### Target band gap of ZrHfSiGeO8 (I-4): search over strain along [100] under uniaxial stress

At which strain along [100] under uniaxial stress does the band gap of ZrHfSiGeO8 (I-4) reach 5.943 eV, within 0.009 eV? This is determined by calculations with HSE06@PBE in GPAW. The crystal structures had been relaxed with PBE before these calculations. No settings other than 0, +0.75, +1.5 and +2.25 % were considered in the calculations.

The first run, at 0 %, gives 6.123 eV. A value that was too high was obtained in the first run, which used one of the two extreme settings. The remaining candidates all lay on one side, and +0.75 % was taken next. The result was 6.067 eV. By a linear estimate from the last two runs, the target lies at about +2.41 %. The run is made at the nearest available setting, +2.25 %, and gives 5.943 eV. The deviation from the target is within the tolerance. The search was therefore closed.